Among 10 crystals with the rock-salt structure, one with a minimum direct gap of 1.73 eV is sought. The tolerance is 0.10 eV. Calculations run one by one with GPAW 26.7.0 and PBE0@PBE. The crystal structures had been relaxed beforehand with r2SCAN. The table gives the known mean atomic mass for every candidate.

| candidate | mean atomic mass (u) |
|---|---|
| NaBr | 51 |
| LiI | 67 |
| BaTe | 132 |
| LiF | 13 |
| MgTe | 76 |
| ZnO | 41 |
| RbBr | 83 |
| PbTe | 167 |
| BaO | 77 |
| CsCl | 84 |

Earlier results for crystals with the rock-salt structure show a trend. Those with a higher mean atomic mass mostly have a smaller minimum direct gap. This guides the choice of candidate.

For BaO, the first candidate, the minimum direct gap is 4.30 eV.

This is above the target. The next candidate should have a higher mean atomic mass. The choice is BaTe (132 u), which gives 3.41 eV.

The target is lower. Hence PbTe is tried, whose mean atomic mass is higher at 167 u. Its value is 1.70 eV.

This crystal is the one that was looked for.